Which of 11 crystals of space group C2/m has a band gap of 2.943 eV, within 0.100 eV? We calculated the band gap with HSE06 in VASP 6.6.1, one candidate at a time. Prior to these calculations, the geometries were relaxed with PBE. For all candidates, the mean atomic mass is known in advance, as listed below.

| candidate | mean atomic mass (u) |
|---|---|
| CuCrO2 | 36.9 |
| NaZr2BiO6 | 51.0 |
| Ge3Sn2Te5 | 109.3 |
| NaLi2Bi3S6 | 71.3 |
| KPS3 | 33.3 |
| NaCrSe2 | 58.2 |
| CsAuBr3 | 113.9 |
| YAlSi2O7 | 25.8 |
| Mg3SbAs | 53.9 |
| YScIn2N4 | 52.4 |
| AlAuC2N4 | 38.0 |

The choice of candidates was guided by earlier results for crystals of space group C2/m, in which a higher mean atomic mass mostly goes with a smaller band gap.

The search started with NaLi2Bi3S6, whose band gap comes out as 2.066 eV. Since the result is too low, NaCrSe2, whose mean atomic mass is lower at 58.2 u, was calculated next, giving 1.342 eV. Contrary to the rule of thumb, the result for NaCrSe2 moved away from the target, indicating that the mean atomic mass is not the only factor. With the value below the target, the search moved to KPS3, a crystal with a lower mean atomic mass (33.3 u), which gives 2.927 eV. With the tolerance met, this crystal is identified as the one sought.